# Finding the pressure that gives SnO2 (rutile) a prescribed Grüneisen parameter

The Grüneisen parameter of SnO2 (rutile) is to be brought to 0.756, with a tolerance of 0.009, by varying the pressure. All values are obtained from PBEsol calculations in VASP 6.6.1. Only a limited set of settings is available for the calculations, namely 0, 1.5, 3 and 6 GPa.

A starting value of 0.661 is obtained at 3 GPa.

As the result lies too low and one run gives no direction, a second calculation is carried out at 1.5 GPa. It yields 0.708.

Drawing a straight line through the two most recent results places the target at about 0.0 GPa. The calculation is carried out at 0 GPa, the setting closest to this, giving 0.753.

The target of 0.756 is thus met within the tolerance, and the search is complete after three runs.

The runs are collected in the following table, in the order in which they were made.

| pressure (GPa) | Grüneisen parameter at 300 K |
|---|---|
| 3 | 0.661 |
| 1.5 | 0.708 |
| 0 | 0.753 |